Search over biaxial strain in the (001) plane for a target mean nearest-neighbour distance of AlGa3In4N8 (P-4)

The aim is a mean nearest-neighbour distance of 2.0155 Å for AlGa3In4N8 (P-4), within 0.0008 Å, and the biaxial strain in the (001) plane needed for it is determined by calculation (MACE-MPA-0, MACE 0.3.16). The choice of setting is confined to 0, +1, +2 and +3 %, as runs cannot be performed anywhere else.

A first run was made at +2 %, giving 2.0204 Å. It is known that stretching a crystal usually moves its atoms apart. As the current value is too high, 0 % is chosen for the next run, and a value of 2.0102 Å is obtained. Drawing a straight line through the last two results gives about +1.0 % for the target. At +1 %, the nearest setting available, 2.0153 Å was found. The value is accepted, since it falls within the tolerance of the target. The search ends after three runs.